At which strain along [1-100] under uniaxial stress does the density of TaWC2 (R-3m) reach 14.71 g/cm³, within 0.01 g/cm³? We answer this with PBE calculations in VASP 6.6.1. The settings you can choose from are -1.2, 0, +1.2 and +2.4 %, and nothing in between can be run.

Our first run is at 0 %. The result is 14.87 g/cm³.

The current value is too high. We know that stretching a crystal usually lowers its density. That points to +1.2 % as the next setting, and it gives 14.79 g/cm³.

Fitting a straight line through the last two runs gives about +2.4 % for the target. The next run is therefore at +2.4 %, the nearest available setting, and gives 14.71 g/cm³.

This lies within the tolerance of the target, so no further runs are needed.